To find out which biaxial strain in the (001) plane gives InNi2Sn (Heusler) a density of 9.05 g/cm³, within 0.01 g/cm³, we carry out a series of PBE calculations in Quantum ESPRESSO. Calculations are available only at the following settings: -2, -1, 0, +1 and +2 %.

The first run, at 0 %, gives 9.18 g/cm³. The value so far is too high. Since stretching a crystal usually lowers its density, the next setting to try is +1 %, which gives 9.12 g/cm³.

From a linear estimate based on the last two runs, the target should be reached near +2.2 %. The closest setting we can use is +2 %, and it yields 9.05 g/cm³. This is close enough to 9.05 g/cm³ to end the search, which took three runs in total.